## Screening of crystals of space group Pnma for a target density

We searched 15 crystals of space group Pnma for a crystal whose density equals 5.87 g/cm³ to within 0.30 g/cm³, calculating one candidate at a time with HSE06+D3 in VASP. Known values of the mean atomic mass for all candidates were as follows.

```json
[
  {"candidate": "Te2C", "mean atomic mass (u)": 89},
  {"candidate": "CO", "mean atomic mass (u)": 14},
  {"candidate": "CO2", "mean atomic mass (u)": 15},
  {"candidate": "PbH3F", "mean atomic mass (u)": 46},
  {"candidate": "Sb2Se3", "mean atomic mass (u)": 96},
  {"candidate": "HgSe", "mean atomic mass (u)": 140},
  {"candidate": "HgCl2", "mean atomic mass (u)": 90},
  {"candidate": "Sb2S3", "mean atomic mass (u)": 68},
  {"candidate": "HgO", "mean atomic mass (u)": 108},
  {"candidate": "H4CN2O", "mean atomic mass (u)": 8},
  {"candidate": "TeH4CN2", "mean atomic mass (u)": 21},
  {"candidate": "H4SeCN2", "mean atomic mass (u)": 15},
  {"candidate": "SeC", "mean atomic mass (u)": 45},
  {"candidate": "N2O", "mean atomic mass (u)": 15},
  {"candidate": "H4CSN2", "mean atomic mass (u)": 10}
]
```

Earlier results for crystals of space group Pnma showed that those with a higher mean atomic mass mostly had a higher density. This guided the choice of candidates.

The search began with H4CSN2, which gave 1.45 g/cm³. The value was below the target. A crystal with a higher mean atomic mass, Te2C at 89 u, was calculated next and yielded 3.88 g/cm³. As the last result was too low, the search moved to a higher mean atomic mass and took HgO (108 u), giving 10.44 g/cm³. The straight line through the previous two results reached the target at a mean atomic mass of about 95 u. Among those left, Sb2Se3 was nearest, at 96 u, and its result was 5.78 g/cm³. This crystal met the requirement, and the search ended after four runs.